Among 11 crystals of space group P3m1 that contain tellurium, we look for one with a Young's modulus of 33.2 GPa, within 0.8 GPa. The Young's modulus is calculated with PET-OMat-S in UPET for one candidate after another.

Earlier calculations have already provided the volume per atom for all candidates. They are collected in the following table.

| candidate | volume per atom (Å³) |
|---|---|
| Mg7CdTe2S6 | 26.00 |
| ZnCd3Te2Se2 | 31.38 |
| Mg2Cd2HgTe5 | 35.74 |
| Hg3Te2S | 33.55 |
| Cd3TeS2 | 29.33 |
| Mn2TeS | 26.64 |
| Cd6TeSe5 | 30.92 |
| BeCd5Te4Se2 | 31.83 |
| Zn4TeS3 | 22.39 |
| Mg2Zn4Te3S3 | 25.88 |
| MnCdTe2 | 34.11 |

A useful guide comes from earlier results for crystals of space group P3m1 that contain tellurium. Those with a larger volume per atom mostly have a lower Young's modulus, so we pick candidates with this in mind.

The search opens with Mg2Zn4Te3S3. Its Young's modulus is 52.4 GPa. This is too high, so we turn to a crystal with a larger volume per atom: BeCd5Te4Se2, whose volume per atom is 31.83 Å³. It gives 39.9 GPa. The last two results, joined by a straight line, reach the target at a volume per atom of roughly 35.02 Å³. Mg2Cd2HgTe5, with 35.74 Å³, is the nearest candidate left, and its result is 33.4 GPa. That is close enough to the target of 33.2 GPa, so this crystal is our answer.